Thickness of a film with (11-20) faces and the band gap of Cd2TeSe (P3m1)

We search for the thickness of a film with (11-20) faces that brings the band gap of Cd2TeSe (P3m1) to 2.94 eV within 0.05 eV, using HSEsol in VASP 6.6.1. The structures are relaxed with PBE first and then used as they are. We can run calculations only at 4.5, 6.8, 9.1 and 11.3 Å.

We start at 11.3 Å and obtain 1.94 eV. The search opens at the extreme end of the range, and the result there is too low. That leaves settings on one side only. We run 9.1 Å next and obtain 2.20 eV. The last step goes the right way but not far enough, so the next run moves on to 6.8 Å. It gives 2.41 eV. Progress is in the right direction but insufficient, so we push on to 4.5 Å. This gives 2.94 eV. The result lies within the tolerance, which ends the search after four runs.

The runs described above appear below in chronological order.

| thickness (Å) | band gap (eV) |
|---|---|
| 11.3 | 1.94 |
| 9.1 | 2.20 |
| 6.8 | 2.41 |
| 4.5 | 2.94 |